Screening single layers by effective hole mass

Task: find, among 15 single layers, a crystal whose effective hole mass is 0.75 mₑ (tolerance 0.07 mₑ). Method: r2SCAN, program: VASP 6.6.1, one candidate per run. The structures used here are those relaxed with PBE. Previous calculations provide the minimum direct gap of all candidates. They are collected in the following table.

| candidate | minimum direct gap (eV) |
|---|---|
| ZrTiSnS6 | 1.250 |
| ZrHfTiS6 | 1.406 |
| Sn2BrN | 0.939 |
| ZrTiPtS6 | 1.433 |
| Sb2Te3 | 0.948 |
| GePbO2 | 3.220 |
| CrCl3 | 2.653 |
| Sb2Se3 | 1.083 |
| GeTe | 0.982 |
| BaGeO2 | 2.668 |
| BiSbSe3 | 1.272 |
| Ge2TeSe | 1.030 |
| SrGeO2 | 3.004 |
| InSbSe3 | 1.454 |
| GePb3Se4 | 1.191 |

In earlier results for single layers, the minimum direct gap and the effective hole mass mostly rise together: a larger minimum direct gap, a larger effective hole mass. This trend guides the search among the candidates.

SrGeO2 is calculated first and gives 1.63 mₑ.

Since the value exceeds the target, we move to a smaller minimum direct gap and take CrCl3, whose minimum direct gap is 2.653 eV. The result is 3.24 mₑ.

For CrCl3, the value moved away from the target. This shows that the minimum direct gap is not the only factor. We continue. Since the value exceeds the target, we move to a smaller minimum direct gap and take Sn2BrN, whose minimum direct gap is 0.939 eV. The result is 0.68 mₑ.

The tolerance is met, and the search ends with this crystal.